# Pressure needed to reach a target mean nearest-neighbour distance in RbBr (rock salt)

We look for the pressure at which the mean nearest-neighbour distance of RbBr (rock salt) equals 3.37 Å, allowing a tolerance of 0.01 Å. The answer comes from calculations with PBE+SOC in Quantum ESPRESSO. For this question, results exist at 0, 0.5, 1 and 2 GPa only.

The search starts at 0 GPa, and the value there is 3.51 Å. The value so far is too high. Since pressure usually brings the atoms closer together, the next setting to try is 1 GPa, which gives 3.43 Å.

The last two results, joined by a straight line, reach the target at about 1.75 GPa. Taking the nearest available setting, 2 GPa, gives 3.37 Å. This is close enough to 3.37 Å to stop, after three runs in total.